The task: find the strain along [100] under uniaxial stress at which SnSiO4 (Cmmm) has a volume per atom of 10.25 Å³, within 0.01 Å³. We calculate with PBE+D3 in SIESTA 5.4.2. We restrict the search to -1, -0.5, 0, +0.5 and +1 %, since these are the only settings at which a run is possible.

We start with 0 % and obtain 10.32 Å³. So far the result is too high. We know that stretching a crystal usually gives it more volume. This points us to −1 %, and the run there gives 10.26 Å³. With this value inside the tolerance, the search is complete after two runs.